How I found the share of Ga replaced by Al for a chosen mean nearest-neighbour distance in Nb3Ga3N8 (P-6)

Here the goal is a mean nearest-neighbour distance of 1.8679 Å for Nb3Ga3N8 (P-6), to within 0.0008 Å, by adjusting the share of Ga replaced by Al. I did the calculations with LDA in VASP. Keep in mind that I can only compute at 0, 33.3, 66.7 and 100 %.

My first run was at 66.7 %, which gives 1.8635 Å.

The value is below the target, and with a single point I can't tell the direction, so I tried 100 % next, which gives 1.8594 Å.

A straight line through the last two runs reaches the target at about 31 %. The nearest setting I can use is 33.3 %, which gives 1.8681 Å.

Since this is within the tolerance, I ended the search here.